The aim was to find the strain along [1-100] under uniaxial stress for which the transverse strain of Mn2Sn (P6_3/mmc) equals -0.17 % to within 0.03 %. To this end, PET-OMat-S calculations were run with UPET 0.3.1. The accessible settings are restricted to -1, -0.5, +0.5 and +1 %, and no runs are possible at any other value.

The search was started at -0.5 %. The result was 0.16 %. So far the result is too high. It is known that a crystal that is stretched in one direction usually shrinks across it. Accordingly, +0.5 % is chosen as the next setting, and -0.18 % is obtained. The tolerance is met, and the search is concluded with two runs in total. The setting at which exactly -0.17 % would be obtained is estimated by interpolation at about +0.471 %.